At which pressure does the lattice parameter c of HfSi (NiAs type) reach 6.641 Å, to within 0.001 Å? Calculations with PBE in Quantum ESPRESSO can answer that. Not every setting is open to calculation. Runs can be carried out at 0, 1.5, 3, 4.5 and 6 GPa only.

A first calculation is made at 0 GPa. It returns 6.650 Å.

It is well established that pressure usually shortens the lattice parameters. Given that the current value is too high, 1.5 GPa is the natural next choice, and it yields 6.643 Å.

The direction was right but the distance was not, so 3 GPa comes next, with a result of 6.636 Å.

No available setting hits the target. Between the neighbouring settings 1.5 GPa and 3 GPa, the results bracket 6.641 Å without either being close enough. Of the pair, 1.5 GPa comes nearest, at 6.643 Å. Drawing a straight line between the two results suggests the target would be met at about 1.9 GPa.